## Screening of crystals of space group P-6m2 for a chosen shear modulus

Among 12 crystals of space group P-6m2, one with a shear modulus of 18.4 GPa, within 4.0 GPa, was sought by calculating candidates in sequence with MACE and MACE-MPA-0. For each candidate, the volume per atom was already available from earlier calculations. These values are as follows.

```
candidate  volume per atom (Å³)
ZnIn2GeO6                12.502
Sc3AlN4                  12.621
Ru6WMo                   14.482
VPt4Ge                   15.394
CaMg4Sc                  25.861
Mo2AsP                   14.921
Fe3Ni3Sn2                13.625
TaCo6W                   11.919
CoRu2Mo                  13.572
Zr3TaC4                  14.613
La2FeBiO6                16.441
SiSn                     27.627
```

The choice was guided by earlier results for crystals of space group P-6m2, in which a larger volume per atom mostly came with a lower shear modulus.

A first calculation for CoRu2Mo gave 106.2 GPa. As the result was above the target, the next candidate needed a larger volume per atom. SiSn, with 27.627 Å³, gave 22.0 GPa. The calculation for SiSn gave 22.0 GPa, which meets the target of 18.4 GPa.